This search looks for the biaxial strain in the (100) plane at which the density of PdPtSiGe (P2_1/m) comes to 10.818 g/cm³, to within 0.010 g/cm³. PBEsol calculations, run in VASP. The grid of settings is fixed at -1, -0.5, 0, +0.5 and +1 %, so every run has to use one of these.

The starting run, at 0 %, yields 10.841 g/cm³. As stretching a crystal usually lowers its density, a value that is too high calls for a step toward +1 %. That run gives 10.730 g/cm³. Between 0 % and +1 % the target is crossed, so +0.5 % is tried: 10.787 g/cm³. 0 % and +0.5 % are adjacent settings whose results enclose 10.818 g/cm³. Neither is within tolerance, so the search stops without a match. 0 % is nearer, at 10.841 g/cm³. By linear interpolation the target would be reached at about +0.21 %.

Below is each run from this entry, listed in the order it was made.

| strain (%) | density (g/cm³) |
|---|---|
| 0 | 10.841 |
| 1 | 10.730 |
| 0.5 | 10.787 |